Choosing the number of layers for a desired band gap in SiS2 (P4_2/nmc)

The aim of this search is to find the number of layers at which the band gap of SiS2 (P4_2/nmc) reaches 1.549 eV, within 0.007 eV. The question is answered with PBE+D3(BJ) calculations in VASP 6.6.1. For this question, the available settings are 1, 2, 3 and 4 layers. Runs at any setting in between cannot be made.

As a starting point, a run at 3 layers yields 1.565 eV. The result so far is too high, but with only one point the direction of change is not yet known. A second run at 1 layer gives 1.710 eV. The change was in the wrong direction. Reversing it, a calculation at 4 layers gives 1.547 eV. This is within the tolerance, and the search ends here after three runs.